To find a crystal with an elastic constant C44 of 40 GPa (within 1 GPa) among 9 crystals of space group I-4m2, I ran LDA calculations in SIESTA, one candidate after another. For each candidate, the mean nearest-neighbour distance is known from earlier work, and I've listed it below.

| candidate | mean nearest-neighbour distance (Å) |
|---|---|
| MgZn2SeS2 | 2.346 |
| Al2InAs3 | 2.477 |
| Al2CuAsS2 | 2.301 |
| SiGeSn2O8 | 1.760 |
| In3As2P | 2.586 |
| Ge2Sn3C | 2.450 |
| Mg3Te2Se | 2.681 |
| AlIn2Sb2P | 2.615 |
| Al2CuAsSe2 | 2.402 |

Within crystals of space group I-4m2, earlier results point to a lower elastic constant C44 for those with a larger mean nearest-neighbour distance in most cases, so I used that as a guide.

The search began with Ge2Sn3C, giving 45 GPa. Since the result is above the target, I picked Al2InAs3, whose mean nearest-neighbour distance is larger, at 2.477 Å. It came out at 48 GPa. So Al2InAs3 broke the rule of thumb by moving away from the target, and the mean nearest-neighbour distance isn't all that matters. The search carries on from here. With the result too high, I turned to AlIn2Sb2P, which has a larger mean nearest-neighbour distance (2.615 Å), and obtained 37 GPa. A straight line through the last two results puts the target at a mean nearest-neighbour distance of about 2.577 Å. Of those left, In3As2P comes nearest with 2.586 Å, and it gave 39 GPa. So this is the crystal in question, and the search ended after four runs.